One at a time, 12 crystals of space group R3m are examined with r2SCAN in VASP to find a crystal whose band gap comes to 1.88 eV, within 0.10 eV. The atomic positions and cell shapes come from a prior relaxation at the PBE level.

The table below gives the known mean atomic mass of every candidate.

| candidate | mean atomic mass (u) |
|---|---|
| Al2O3 | 20 |
| CaTiO3 | 27 |
| SnPbSeS | 109 |
| Hg2BiCl | 161 |
| Mg3Zn4O7 | 32 |
| Al4SbAs3 | 57 |
| LaFeSe3 | 86 |
| Ga5SbAs4 | 77 |
| Cd3PbS4 | 84 |
| MgZnTe2 | 86 |
| Si2GeC | 35 |
| MoSn3TeS7 | 67 |

Earlier results for crystals of space group R3m show that those with a higher mean atomic mass mostly have a smaller band gap, and this guides the choice among the candidates.

The first calculation, for LaFeSe3, yields 0.15 eV.

The last result lies below the target, which points to a crystal with a lower mean atomic mass. Si2GeC, at 35 u, produces 0.00 eV.

The outcome for Si2GeC runs against the rule of thumb and takes the value away from the target. Other factors besides the mean atomic mass must play a part, and the search continues. Since the value is too low, the next candidate should have a lower mean atomic mass. CaTiO3, with 27 u, gives 2.81 eV.

Since the value is too high, the next candidate should have a higher mean atomic mass. Mg3Zn4O7, with 32 u, gives 1.82 eV.

This crystal is therefore the one sought, and the search ends here.